# Solution: a crystal among crystals that contain arsenic with a set mean nearest-neighbour distance

The task is to find, among 11 crystals that contain arsenic, one whose mean nearest-neighbour distance is 2.442 Å to within 0.020 Å. Each candidate is calculated separately with HSE06 in the unnamed code. Below, each candidate is listed with its mean atomic mass, which is known beforehand.

```
candidate         mean atomic mass (u)
CdSnAsP (R3m)                       84
ZnAlAsSe (R3m)                      62
B4AsP3 (Cm)                         26
MgSn2As2 (R-3m)                     82
AlGa3As3P (Pmm2)                    61
ZnTlAsSe (R3m)                     106
CdGeAs2 (I-42d)                     84
Cd2Sn2AsP3 (C2)                     79
CrWAsO (P4/nmm)                     82
ZnGaAsS (R3m)                       61
Y5ScAs3Te3 (Cm)                     91
```

For crystals that contain arsenic, earlier results show that mean atomic mass and mean nearest-neighbour distance mostly rise together: a higher mean atomic mass usually means a larger mean nearest-neighbour distance. The choice follows from this.

Our first choice is ZnGaAsS, and its mean nearest-neighbour distance is 2.383 Å. Too low. A higher mean atomic mass should help, so the next candidate is ZnAlAsSe, with a mean atomic mass of 62 u. It gives 2.442 Å. No further crystals need to be checked, since this one is within the tolerance of the target.